The aim is the thickness of a film with (010) faces at which the ionisation energy of ZrO2 (P2_1/c) comes to 3.968 eV, within 0.010 eV. The runs use r2SCAN in the unnamed plane-wave code. Calculations are available only at 5.2, 7.9, 10.5 and 13.1 Å.

The search starts at 7.9 Å, which gives 3.805 eV. This is too low, and a single run does not show which way to go. A second run at 10.5 Å gives 3.729 eV. The change went the wrong way, so the next run is at 5.2 Å, on the opposite side, yielding 3.970 eV. The result lies close enough to 3.968 eV, within the tolerance, and the search is complete.